The question is which of 8 point defects in crystals that contain antimony has a change in volume per atom of 1.267 %, to within 0.100 %. We answer it with PBEsol calculations in VASP, one candidate at a time. Earlier calculations provide the distance to the site's neighbours for every candidate, as the following table shows.

| candidate | crystal structure | defect | mean distance to neighbours (Å) |
|---|---|---|---|
| Cu2Sb | P4/nmm | Fe-doped, cell of 24 atoms | 2.664 |
| In3SbAsP | P3m1 | 25% S | 2.627 |
| AlGaInSb3 | P3m1 | As-doped, cell of 24 atoms | 2.542 |
| LuNiSb | half-Heusler | Sc-doped, cell of 24 atoms | 2.630 |
| InSb | I-4m2 | 12.5% Sn, +1% biaxial strain in the (001) plane | 2.890 |
| Al4SbAsP2 | Pmm2 | Te-doped, cell of 32 atoms | 2.704 |
| PdSb2 | Pa-3 | 12.5% Ge | 2.611 |
| AlGa2Sb2P | P3m1 | Pb-doped, cell of 24 atoms | 2.862 |

Among point defects in crystals that contain antimony, a larger distance to the site's neighbours mostly goes with a larger change in volume per atom in earlier results. We use this trend to choose the next candidate.

A first calculation for In3SbAsP with 25% S gives 0.268 %. Since the result is too low, the next candidate has a larger distance to the site's neighbours. For Te-doped Al4SbAsP2 (2.704 Å), we obtain 1.211 %. The result identifies this crystal as the one sought.